We look for a mean nearest-neighbour distance of 2.4726 Å, within 0.0200 Å, among 10 crystals of space group P4/mmm that contain platinum. Each candidate is calculated separately. The method is PBE, the program VASP.

The table gives the known mean atomic mass of each candidate.

| candidate | mean atomic mass (u) |
|---|---|
| PdPtSi2 | 89.4 |
| MnFe4Co2Pt | 73.9 |
| AuPt | 196.0 |
| InPt6As | 170.0 |
| InPt6Sb | 175.9 |
| HgPt5P | 172.4 |
| FePt | 125.5 |
| Co2Ni9Pt | 70.1 |
| PdPt | 150.8 |
| InPt6Bi | 186.8 |

The mean atomic mass helps us here. In earlier results for crystals of space group P4/mmm that contain platinum, crystals with a higher mean atomic mass mostly also had a larger mean nearest-neighbour distance.

Our first choice is FePt. The calculated mean nearest-neighbour distance is 2.6951 Å.

This is too high. So we pick a crystal with a lower mean atomic mass: Co2Ni9Pt, with 70.1 u. It gives 2.4791 Å.

We have found a match. Co2Ni9Pt gives 2.4791 Å.